The mean nearest-neighbour distance of GaAlN2 (P3m1) is to be brought to 1.923 Å, within 0.001 Å, by choosing the biaxial strain in the (0001) plane. Each run is an rSCAN calculation in GPAW 26.7.0. The available settings are 0, +1, +2 and +3 %. Runs cannot be performed anywhere else.

A first calculation at 0 % yields 1.908 Å.

The current result is too low. Given that stretching a crystal usually moves its atoms apart, +2 % is the sensible next choice, and it yields 1.923 Å.

This is within the tolerance of the target, so the search ends here.